Maximum atomic spin moment of LuFeO3 (P6_3cm) as a function of strain along [0001] under uniaxial stress

The task is to find the strain along [0001] under uniaxial stress at which LuFeO3 (P6_3cm) has a maximum atomic spin moment of 3.52 μB, within 0.01 μB. The runs use PBE in VASP. Runs can be made only at -2.4, -1.6, -0.8 and 0 %. Settings in between cannot be run.

The search begins at -0.8 %, with a result of 3.48 μB. The result is below the target. To find the direction, a second run is made at -2.4 %. Result: 3.43 μB. Draw a straight line through the last two results. It meets the target at roughly +0.48 %. Next run: 0 %, giving 3.52 μB. The tolerance is met. The search stops here.

The table lists all runs described above, in the order they were made.

| strain (%) | max. spin moment of an atom (μB) |
|---|---|
| -0.8 | 3.48 |
| -2.4 | 3.43 |
| 0 | 3.52 |